## The electronic permittivity of Al2GaInN4 (I-4) as a function of pressure

This section reports on a search for the pressure at which Al2GaInN4 (I-4) attains an electronic permittivity of 5.033, with a tolerance of 0.007. All runs use r2SCAN in the unnamed plane-wave code. The structures used here were relaxed beforehand with PBEsol. Calculations can be carried out only at the following settings: 0, 2.5, 5, 7.5 and 10 GPa.

The initial run was made at 0 GPa and produced 5.185. The first run used the setting at one end of the range, and its value came out too high. That leaves only the settings on one side, so 5 GPa is tried next. It gives 5.103. On a straight-line estimate through the last two results, the target lies at about 9.3 GPa. The next run was therefore made at 10 GPa, the nearest possible setting, and gave 5.036. The search is therefore complete, having required three runs in total.

For reference, all runs reported so far are summarised in the table below, in order of execution.

| pressure (GPa) | electronic relative permittivity |
|---|---|
| 0 | 5.185 |
| 5 | 5.103 |
| 10 | 5.036 |